Which of 10 crystals of space group P6_3/mmc has a Drude plasma energy of 3.39 eV, within 0.20 eV? The Drude plasma energy is calculated for one candidate at a time. The calculations use PBEsol in the unnamed code. The table below shows the volume per atom for each candidate. These values come from earlier calculations.

| candidate | volume per atom (Å³) |
|---|---|
| Ti2Al | 16.1 |
| LaIn2 | 27.1 |
| LiAlGa | 16.6 |
| IrB2 | 9.4 |
| SrRhAs | 22.5 |
| Pt | 15.1 |
| Ti2Ga | 15.6 |
| YGaAu | 20.2 |
| LiLaSi | 22.4 |
| Sc2In | 22.3 |

Earlier results cover crystals of space group P6_3/mmc. In them, the Drude plasma energy is mostly lower where the volume per atom is larger. This helps decide which candidate to try.

The first candidate is SrRhAs. Its Drude plasma energy comes out at 4.91 eV. The value is too high. The next crystal, LaIn2, has a larger volume per atom: 27.1 Å³. It gives 3.45 eV. That is close enough to 3.39 eV. So this crystal is the answer. It took two runs.